### Search over pressure for a target effective hole mass of SrSnBr4 (P4/nmm)

Using the unnamed code with r2SCAN+rVV10, I looked for the pressure at which the effective hole mass of SrSnBr4 (P4/nmm) came to 0.99 mₑ, allowing a deviation of 0.02 mₑ. The set of settings open to calculation was 0, 1, 2, 3 and 4 GPa, and nothing else.

Starting at 0 GPa, I got 1.05 mₑ.

The result from the first run, made at an end setting, was too high. Because no setting existed past that end, the search could only continue in one direction, and 2 GPa gave 0.89 mₑ.

From a linear estimate based on the last two runs, the target lay at about 0.8 GPa. I used 1 GPa, the nearest setting available, and got 0.94 mₑ.

The search ended without a match. 0.99 mₑ lay between the results for the neighbouring settings 0 GPa and 1 GPa, yet both missed it by more than the tolerance. I reported 1 GPa, which gave 0.94 mₑ, as the closest. Linear interpolation between the two put the target at roughly 0.5 GPa.